Solution: tuning the minimum optical phonon frequency of MoP (WC type) through the biaxial strain in the (10-10) plane

Question: for which biaxial strain in the (10-10) plane is the minimum optical phonon frequency of MoP (WC type) equal to 348.8 cm⁻¹, within 4.0 cm⁻¹? I settle it with calculations at the PET-OMat-S level in UPET 0.3.1. I can only carry out calculations at 0, +1.5, +3 and +4.5 % and at no other setting.

Starting at 0 %, I get 370.8 cm⁻¹.

Starting from the extreme setting gave a value that is too high, so I move inward to +1.5 %. The result is 348.4 cm⁻¹.

The result lies within the tolerance, and I end the search.